At which biaxial strain in the (001) plane does the Fermi velocity of ZnNi (P4/mmm) come to 7.16 ×10⁵ m/s, within 0.04 ×10⁵ m/s? We run PBE calculations in VASP to find out. We restrict the search to 0, +1, +2 and +3 %, since the setup allows runs at these settings only.

We begin with a run at 0 %, which gives 7.25 ×10⁵ m/s. At the outermost setting the first run gives a value that is too high. The remaining candidates all lie on one side, and the next run, with +2 %, gives 6.65 ×10⁵ m/s.

We now know the target lies between 0 % and +2 %. A run at +1 %, in between, gives 7.14 ×10⁵ m/s. This lies within the tolerance, and the search closes after three runs.